The minimum direct gap of GeBr4 (P2_1/c) is to be brought to 3.23 eV, within 0.02 eV, by adjusting the pressure. All runs use revTPSS in VASP. All calculations start from geometries previously relaxed with r2SCAN+D3(BJ). Only the settings 0, 1, 2 and 3 GPa are accessible to the calculations.

The run at 0 GPa returns 3.27 eV. An extreme setting was used for the first run, and the resulting value exceeded the target. The remaining settings all lie on one side of it. Of these, 1 GPa came next and gave 3.17 eV. No available setting meets the tolerance. The target of 3.23 eV lies between the results for 0 GPa and 1 GPa, which are neighbouring settings, yet neither result is close enough. The nearest is 0 GPa, with 3.27 eV. Linear interpolation between the two results reaches the target at about 0.4 GPa.